## Worked exercise: finding the share of Si replaced by Sn that gives SiGe (zinc blende) a chosen volume per atom

Problem: at which share of Si replaced by Sn does the volume per atom of SiGe (zinc blende) reach 22.6 Å³, within 0.4 Å³? We answer this with calculations using PBEsol in the unnamed code. Runs are possible only at the settings 0, 25, 50, 75 and 100 %.

Step 1: run at 75 %. The value is 26.6 Å³.

We are above the target. To find the direction, we make a second run at 100 %. It yields 28.6 Å³.

A linear estimate from the last two runs gives about 25 %. The nearest setting we can use is 25 %. There the value is 22.9 Å³.

The value matches the target within the tolerance. The search is complete after three runs.